In this example, the strain along [100] under uniaxial stress is sought at which the volume per atom of Mg3ZnO4 (Pmmm) reaches 9.45 Å³, within 0.01 Å³. The question is answered by calculations with WC in SIESTA. Runs are restricted to a fixed set of settings, namely -3, -2, -1 and 0 %.

The first run is made at 0 %, and a value of 9.56 Å³ is obtained.

A value that is too high has been obtained. As stretching a crystal usually gives it more volume, the next run is made at -1 %. This run yields 9.50 Å³.

From the last two runs, a straight line gives about -1.8 % for the target. The closest available setting, -2 %, is chosen, and 9.45 Å³ is found.

The required accuracy has been reached, and the search is finished with three runs.

The runs are collected in the following table in the order in which they were carried out.

| strain (%) | volume per atom (Å³) |
|---|---|
| 0 | 9.56 |
| -1 | 9.50 |
| -2 | 9.45 |